My aim was a crystal with a mean nearest-neighbour distance of 1.877 Å, within 0.050 Å, chosen from 13 crystals that contain caesium. I calculated each candidate's mean nearest-neighbour distance in turn with rSCAN in VASP 6.6.1.

For every candidate, the mean atomic mass is already known:

| candidate | mean atomic mass (u) |
|---|---|
| Cs2NaYBr6 (Fm-3m) | 86 |
| Cs2CO3 (P6_3/mcm) | 54 |
| CsCl (rock salt) | 84 |
| CsSnBr3 (cubic perovskite) | 98 |
| Cs2SnCl6 (Fm-3m) | 66 |
| CsO (Immm) | 74 |
| CsSnI3 (cubic perovskite) | 126 |
| CsSr2AsI2 (P-6m2) | 106 |
| CsNaTe (P4/nmm) | 94 |
| CsTlCl3 (Fm-3m) | 89 |
| Cs2Na2TeS (P4mm) | 79 |
| Cs2SnBr3Cl3 (Fmm2) | 81 |
| CsSnI2Br (P4/mmm) | 117 |

Among crystals that contain caesium, earlier results suggest that a higher mean atomic mass mostly goes with a larger mean nearest-neighbour distance. That gave me a way to choose. I began with CsSr2AsI2 and got 3.393 Å. The value is too high, so the next candidate has a lower mean atomic mass: Cs2CO3, at 54 u, giving 1.908 Å. That meets the target of 1.877 Å, so this crystal is the one.